At what biaxial strain in the (001) plane does the Fermi velocity of Ag3Pt (Cu3Au type) come to 8.753 ×10⁵ m/s, within 0.020 ×10⁵ m/s? This is answered by calculations with PW91, carried out in ABINIT. The settings covered by the runs are 0, +0.75, +1.5 and +2.25 %. No other settings can be checked with this data.

A first run is made at +2.25 %. It gives 8.799 ×10⁵ m/s. The first run used a setting at one end of the available range, and its value came out too high. Only settings on one side of it remain, so the next run uses +0.75 %. It gives 8.634 ×10⁵ m/s. The last two runs define a straight line that meets the target at about +1.83 %. The nearest setting available is +1.5 %, where the calculation gives 8.710 ×10⁵ m/s. No available setting gives a result close enough to 8.753 ×10⁵ m/s. The target lies between the results of two neighbouring settings, +1.5 % and +2.25 %, and neither is within the tolerance. +1.5 % comes closest, with 8.710 ×10⁵ m/s. On a straight line between the two results, the target falls at about +1.86 %.